For CoSi2 (fluorite), the aim is a volume per atom of 12.385 Å³, within 0.020 Å³, and the quantity to be varied is the biaxial strain in the (111) plane. The calculations were carried out at the PBEsol level in VASP. Calculations are, however, available only at -2.25, -1.5, -0.75 and 0 %, so the answer must be drawn from these settings alone.

We begin at 0 %, which gives 12.495 Å³.

-0.75 % is the setting taken next. The reasoning is straightforward: the value is at present too high, and stretching a crystal usually gives it more volume. At -0.75 % the calculation gives 12.380 Å³.

As this is within the tolerance of the target, the search is complete, having required two runs in all.